Using GPAW 26.7.0 with PBE, we search for the biaxial strain in the (0001) plane at which TaVSiC (R3m) has a density of states near the Fermi level of 0.839 states/eV per atom, to within 0.004 states/eV per atom. Runs can be done at -1.2, 0, +1.2 and +2.4 %, but not at any setting in between or beyond.

Our starting point is +1.2 %, which gives 0.876 states/eV per atom. The value is above the target, but one run alone cannot tell us which way to move. A second run at -1.2 % gives 0.923 states/eV per atom. A straight line through the last two runs reaches the target at about +3.1 %. The nearest available setting is +2.4 %, which gives 0.841 states/eV per atom. That falls close enough to 0.839 states/eV per atom, and the search is done.

Here is the full list of runs, kept in the order in which we made them.

```
strain (%)  DOS within 0.2 eV of the Fermi level (states/eV per atom)
1.2                                                             0.876
-1.2                                                            0.923
2.4                                                             0.841
```